We look for the share of Ge replaced by Si that gives NiPd3Pt2Ge3 (Pm) a lattice parameter b of 3.5832 Å, within 0.0006 Å. Each run is an r2SCAN calculation in VASP. Pick the setting from this list: 0, 33.3, 66.7 and 100 %. Other values cannot be run.

At 66.7 %, the first run gives 3.5633 Å. Too low. With only one run, the direction is unknown. So we try 100 % next and get 3.5625 Å. The result moved away from the target. So we turn around and run at 33.3 %. The result is 3.5814 Å. Right direction, too small a step. We continue to 0 %. The result is 3.5829 Å. This lies within the tolerance. The search took four runs.

Here are all the runs, listed in the order in which they were done.

```
share replaced (%)   b (Å)
66.7                3.5633
100                 3.5625
33.3                3.5814
0                   3.5829
```